ZnGeN2 (P3m1): setting the mean nearest-neighbour distance by biaxial strain in the (0001) plane

For ZnGeN2 (P3m1), we search for the biaxial strain in the (0001) plane that gives a mean nearest-neighbour distance of 1.8861 Å, with a tolerance of 0.0009 Å. The calculations use PET-OMat-S+D3(BJ) in UPET. Calculations are limited to this set: 0, +0.75, +1.5 and +2.25 %.

The first run, at 0 %, gives 1.8802 Å.
A value that is too low has to be corrected, and because stretching a crystal usually moves its atoms apart, the correction means going to +1.5 %. That run gives 1.8923 Å.
Fitting a straight line to the last two points gives about +0.73 %. The closest setting we can use is +0.75 %, with a result of 1.8863 Å.
This is within the tolerance of the target, so the search stops here.